We search among 11 crystals of space group Cm for a crystal with a transverse speed of sound of 1.73 km/s, within 0.08 km/s. We calculate the transverse speed of sound for one candidate at a time with PET-OMAD-S in UPET 0.3.1.

The following table collects the mean nearest-neighbour distance of each candidate as obtained in earlier calculations.

```
candidate     mean nearest-neighbour distance (Å)
GeSn2Te3Se                                   2.82
Zn3CdSe4                                     2.46
HfTa6NbC4                                    2.18
HfSiC2                                       1.96
TaNbWP3                                      2.47
GaIn3Te3Se                                   2.92
AlGaIn4P6                                    2.46
AlGa2InSb3As                                 2.59
Si2Ge3Pb                                     2.44
Sc5InN6                                      2.13
Si4GeSnPbC5                                  2.00
```

The choice of candidates follows a trend seen in earlier results for crystals of space group Cm. In these, a larger mean nearest-neighbour distance usually comes with a lower transverse speed of sound.

Our first calculation, for Zn3CdSe4, gives 2.05 km/s. This is too high, so we turn to a crystal with a larger mean nearest-neighbour distance: TaNbWP3, with a mean nearest-neighbour distance of 2.47 Å, gives 3.35 km/s. The rule of thumb fails for TaNbWP3, whose result lies further from the target. The mean nearest-neighbour distance alone thus does not determine the result, and we continue. Since the result is too high, the next candidate has a larger mean nearest-neighbour distance. GaIn3Te3Se (2.92 Å) gives 1.64 km/s. A linear estimate from the last two results places the target near a mean nearest-neighbour distance of 2.90 Å. The nearest remaining candidate, GeSn2Te3Se with 2.82 Å, yields 1.68 km/s. This crystal fulfils the criterion, which concludes the search.